We have 11 indium-doped crystals and want one with a maximum gap near the Fermi level of 3.15 eV, allowing 0.09 eV. Calculations with PBEsol in the unnamed code are made for one candidate at a time.

Earlier calculations give the following values of distance to the site's neighbours for the candidates.

```
candidate   crystal structure                                                                defect  mean distance to neighbours (Å)
CaSc2O4                  Cmcm                                            In-doped, cell of 42 atoms                            2.279
CuBC4N4                 P-43m                                            In-doped, cell of 40 atoms                            2.067
CdS                       R3m  In-doped, −0.75% biaxial strain in the (111) plane, cell of 32 atoms                            2.510
ZnHgS2                 P6_3mc                                            In-doped, cell of 32 atoms                            2.493
ZnCd3SeS3                Ima2                                            In-doped, cell of 32 atoms                            2.569
Zn2Cd2SeS3                R3m                                            In-doped, cell of 32 atoms                            2.537
Sr2SnO4                  Cmce                                            In-doped, cell of 28 atoms                            2.127
SrCaZn4P4                C2/m                                            In-doped, cell of 30 atoms                            2.544
MgSnO3                    R-3                                            In-doped, cell of 40 atoms                            2.168
Si2SnO6                    C2                                            In-doped, cell of 36 atoms                            2.024
SrTiO3                   Amm2                                            In-doped, cell of 30 atoms                            2.099
```

For indium-doped crystals, earlier results suggest that distance to the site's neighbours and maximum gap near the Fermi level mostly move in opposite directions. A candidate with a larger distance to the site's neighbours is therefore likely to have a smaller maximum gap near the Fermi level, and we choose accordingly.

The first candidate is In-doped CaSc2O4, and its maximum gap near the Fermi level comes out as 2.74 eV. This is too low, so we turn to a crystal with a smaller distance to the site's neighbours: In-doped MgSnO3, whose distance to the site's neighbours is 2.168 Å. It gives 2.62 eV. Here the rule of thumb fails: the result for In-doped MgSnO3 moved away from the target. The distance to the site's neighbours alone does not fix the outcome, and we keep searching. We fall short of the target, so the next candidate is In-doped SrTiO3, with a smaller distance to the site's neighbours of 2.099 Å. Its result is 2.47 eV. For In-doped SrTiO3, the result went the wrong way despite the rule of thumb. Clearly the distance to the site's neighbours does not decide everything, and the search goes on. Since we are below the target, we choose a crystal with a smaller distance to the site's neighbours. In-doped Si2SnO6, at 2.024 Å, gives 3.21 eV. That is close enough to the target of 3.15 eV, so this crystal is our answer.